# Which of the tantalum-doped crystals has the wanted substitution energy

There are 15 tantalum-doped crystals to choose from. We want one whose substitution energy is 2.8 eV, within 0.2 eV, and we calculate one candidate at a time with PBEsol in VASP 6.6.1. Earlier calculations provide a useful starting point. The table lists the change in volume per atom of every candidate.

```
candidate   crystal structure                      defect  change in volume (%)
Ti2NbN3                I4/mmm  Ta-doped, cell of 30 atoms                   0.1
Zr3GeO8                 I-42m  Ta-doped, cell of 24 atoms                  −0.6
NbCo2             cubic Laves  Ta-doped, cell of 24 atoms                   0.0
ZrVC2                    R-3m  Ta-doped, cell of 28 atoms                   1.8
NaMg4Sc                 F-43m  Ta-doped, cell of 24 atoms                  −3.2
Zr3HfO8                 I-42m  Ta-doped, cell of 24 atoms                  −0.6
Na2TiCuS4               P-6m2  Ta-doped, cell of 32 atoms                   0.4
NbSi2                  P6_422  Ta-doped, cell of 27 atoms                   0.0
VCoNiSi3                  R3m  Ta-doped, cell of 24 atoms                   1.8
VFeRu2                Heusler  Ta-doped, cell of 32 atoms                   1.4
Hf3C2N                   Immm  Ta-doped, cell of 30 atoms                  −0.7
Ti2AlC               P6_3/mmc  Ta-doped, cell of 32 atoms                   0.2
KNbO3                     R3m  Ta-doped, cell of 35 atoms                  −0.3
WMoO6                    P4cc  Ta-doped, cell of 32 atoms                   4.4
BaSrZrTiO6              F-43m  Ta-doped, cell of 40 atoms                   1.3
```

A trend from earlier results guides the choice. Among tantalum-doped crystals, those whose change in volume per atom is larger mostly have a substitution energy that is lower.

We begin with Ta-doped Ti2NbN3. Its substitution energy comes out as 0.0 eV.

The value is below the target. We therefore choose Ta-doped NaMg4Sc, which has a smaller change in volume per atom of −3.2 %, and obtain 2.8 eV.

We are now within the tolerance, so this is the crystal the search was meant to find.